For a set of 12 crystals of three elements, the task is to find one with an elastic constant C11 of 161 GPa, within 10 GPa. Candidates are calculated one by one with SevenNet-0 in SevenNet 0.13.0.

Earlier calculations provide the volume per atom of each candidate, as listed below.

| candidate | structure | volume per atom (Å³) |
|---|---|---|
| Mg6As3P | R-3m | 23.58 |
| LuScO3 | P3m1 | 12.03 |
| Zr2NbO6 | P-3m1 | 11.09 |
| Co3Pd4Sn4 | P3m1 | 16.66 |
| Sr4As2O | I4/mmm | 28.02 |
| Ag2BiSb | P-6m2 | 25.36 |
| Zn2SeS | R-3m | 18.01 |
| EuAlGa3 | I4mm | 21.10 |
| Sc2InN3 | P-3m1 | 11.88 |
| TiFeSb | half-Heusler | 17.21 |
| Ni6Si2Ge | P-62m | 11.50 |
| Mg4ZnO5 | R-3m | 9.75 |

The choice was guided by earlier results for crystals of three elements, among which those with a larger volume per atom mostly have a lower elastic constant C11.

Sr4As2O is calculated first, with a result of 76 GPa. Since the value is too low, the next candidate is Mg6As3P, with a smaller volume per atom of 23.58 Å³. Its result is 94 GPa. This is too low, so a crystal with a smaller volume per atom is next: Zn2SeS, whose volume per atom is 18.01 Å³. It gives 131 GPa. A straight line through the last two results suggests a volume per atom near 13.49 Å³. Of those remaining, LuScO3 (12.03 Å³) is closest, and it gives 259 GPa. A straight line through the last two results puts the target at a volume per atom of about 16.61 Å³. Of the remaining candidates, Co3Pd4Sn4 comes nearest (16.66 Å³), and it gives 159 GPa. This crystal is therefore the one the search was looking for.